So we have 10 crystals that contain tellurium to pick from. Target mean nearest-neighbour distance: 2.5171 Å, tolerance 0.0300 Å. Calculations are SevenNet-0+D3(BJ) in SevenNet 0.13.0, one crystal at a time.

Here's the mean atomic mass of each candidate. That part is known already.

| candidate | structure | mean atomic mass (u) |
|---|---|---|
| MgMnTe2 | P-4m2 | 84 |
| Sb4TeSe4O | Cm | 95 |
| Hg4TeSe3 | P3m1 | 146 |
| MoTeS | P-3m1 | 85 |
| CdTe | P3_121 | 120 |
| Sr2MgTeO6 | C2/m | 42 |
| Sb2Te3 | Pnma | 125 |
| TeO2 | Pbca | 53 |
| Mo2TeS3 | Imm2 | 69 |
| Mo2TeSe3 | P-6m2 | 93 |

For crystals that contain tellurium, a higher mean atomic mass mostly goes with a larger mean nearest-neighbour distance. That is what earlier results show. So it guides our choice.

1. First candidate: Hg4TeSe3. Result: 2.6930 Å.
2. Too high. So next we want a lower mean atomic mass. That's Sb2Te3, at 125 u. It gives 2.9369 Å.
3. The rule of thumb didn't hold for Sb2Te3. Its result is further from the target. The mean atomic mass alone doesn't decide it. We carry on. Since the result lies above the target, we turn to a crystal with a lower mean atomic mass. This is MoTeS, at 85 u, and it gives 2.5110 Å.

That matches 2.5171 Å. This is the one. It took three runs.